The target is a minimum direct gap of 5.54 eV, with a tolerance of 0.10 eV, among 11 crystals that contain oxygen. Each candidate is calculated separately with HSE06@PBE in GPAW. Before these calculations, the structures had been relaxed with LDA.

The following list gives the mean atomic mass of each candidate, known in advance.

\begin{tabular}{lrr}
\hline
candidate & structure & mean atomic mass (u) \\
\hline
Mg7ZnO8 & Cmmm & 23 \\
NaLaZr2O6 & Amm2 & 44 \\
BaSrZr2O6 & Amm2 & 50 \\
Ba3ZrHf2O9 & P4/mmm & 67 \\
Ta2O5 & Cm & 63 \\
TaNO & P2\_1/c & 70 \\
SiGeO4 & P2\_1 & 27 \\
ZrHfSiGeO8 & I-4m2 & 42 \\
In2O3 & R-3c & 56 \\
HfSnPb2O6 & P4/mmm & 81 \\
SrCdO2 & R-3m & 58 \\
\hline
\end{tabular}

Among crystals that contain oxygen, a higher mean atomic mass has mostly gone with a smaller minimum direct gap in earlier results, so the next candidate is chosen accordingly.

Starting with SrCdO2, the calculated minimum direct gap is 3.93 eV.

Since the value falls short, a candidate with a lower mean atomic mass comes next. That is ZrHfSiGeO8 (42 u), which gives 7.06 eV.

Linearly, the last two results point to a mean atomic mass near 50 u. The next candidate is BaSrZr2O6, whose mean atomic mass of 50 u is nearest, and it gives 5.50 eV.

That is within the tolerance, so this crystal is the one being looked for.